# Progress on adjusting strain along the line at right angles to a shortest lattice vector under uniaxial stress to bring the minimum direct gap of W2Mo2Se3S5 (single layer) to a target value

For W2Mo2Se3S5 (single layer), the task is to tune the strain along the line at right angles to a shortest lattice vector under uniaxial stress until the minimum direct gap is 1.732 eV, within 0.008 eV. Each setting is calculated with r2SCAN in GPAW. Only the settings 0, +1.2, +2.4 and +3.6 % are available for runs.

The first run, at +3.6 %, gives 1.565 eV. The first run already used the setting at the end of the range, and its value came out too low. Only settings on one side remain, so the next run used +2.4 %, which gave 1.622 eV. A linear estimate from the two most recent runs gives about +0.1 %. The nearest available setting is 0 %, which yields 1.727 eV. The value is within the tolerance, and we stopped the search at this point, after three runs in total.